## Search over pressure for a chosen mean nearest-neighbour distance of Sr2ZrRuO6 (P4/mmm)

This search sought the pressure giving Sr2ZrRuO6 (P4/mmm) a mean nearest-neighbour distance of 2.1509 Å, within 0.0030 Å. All runs used r2SCAN with VASP 6.6.1. Runs were possible only at 0, 4, 8 and 16 GPa.

Run 1 was made at 0 GPa and gave 2.1633 Å.

The value so far was too high. Since pressure usually brings the atoms closer together, the next run used 4 GPa, which gave 2.1492 Å. This was within the tolerance, and the search for 2.1509 Å ended after two runs.